The question was at which biaxial strain in the (0001) plane the mean nearest-neighbour distance of CaZrO3 (P3m1) reached 2.168 Å, within 0.001 Å. We answered it with SevenNet-l3i5+D3(BJ) calculations in SevenNet. We could run the calculations at -2, -1, 0, +1 and +2 % and at no other settings.

The first run was at 0 %. It gave 2.161 Å.

The current value was too low. The next step followed from the fact that stretching a crystal usually moves its atoms apart. We chose +2 %. It gave 2.168 Å.

That met the tolerance. The search was over after two runs.